**Pressure and the mean nearest-neighbour distance of NiPdSiGe (Pm)**

This search looked for the pressure that brought the mean nearest-neighbour distance of NiPdSiGe (Pm) to 2.330 Å, within 0.002 Å, using PBEsol calculations in VASP 6.6.1. No runs were possible at settings other than 0, 3, 6 and 9 GPa.

At 0 GPa, the first result was 2.361 Å.

The value so far was too high. Since pressure usually brings the atoms closer together, the next run used 6 GPa, which gave 2.340 Å.

The straight line through the two latest points met the target at about 8.9 GPa. At 9 GPa, the nearest available setting, the result was 2.331 Å.

The result matched the target of 2.330 Å within the tolerance, and no further runs were made.